### Looking through crystals that contain magnesium for a crystal of the right band gap

The question is which of 14 crystals that contain magnesium has a band gap of 0.856 eV, within 0.200 eV. The band gap is calculated for one candidate at a time with PBEsol in the unnamed plane-wave code. The mean nearest-neighbour distance values below come from earlier calculations, one for each candidate.

| candidate | structure | mean nearest-neighbour distance (Å) |
|---|---|---|
| Mg4Si3SnN8 | P3m1 | 1.83 |
| Mg2ZnSn2 | P2/c | 2.75 |
| MgZn2Te2Se | Cm | 2.55 |
| MgSiO3 | P2_1/c | 1.70 |
| Mg2ZnCuO4 | Pm | 1.93 |
| MgZn4S4O | Imm2 | 2.18 |
| MgCdTe2 | P-3m1 | 2.98 |
| Mg2Zn3CdO6 | R3 | 1.98 |
| MgSiO3 | Imm2 | 1.81 |
| Ca2Mg4TeS5 | C2/m | 2.66 |
| MgBe2P2 | P-3m1 | 2.29 |
| Mg2GeSnS6 | R3 | 2.45 |
| Mg2Ag | P6_3/mmc | 2.82 |
| Mg2ZrTiO6 | P4/mcc | 2.02 |

Earlier results show that, for crystals that contain magnesium, those with a larger mean nearest-neighbour distance mostly have a smaller band gap. The choice of candidates follows this.

For the first calculation I took MgZn4S4O. The result is 1.584 eV.

Too high, so the next choice is Mg2GeSnS6, whose mean nearest-neighbour distance is larger at 2.45 Å. The result is 1.075 eV.

Fitting a straight line to the last two results suggests a mean nearest-neighbour distance of about 2.57 Å. Among the remaining candidates, MgZn2Te2Se (2.55 Å) is nearest, and it gives 0.925 eV.

So this is the one, and the search ends after three runs.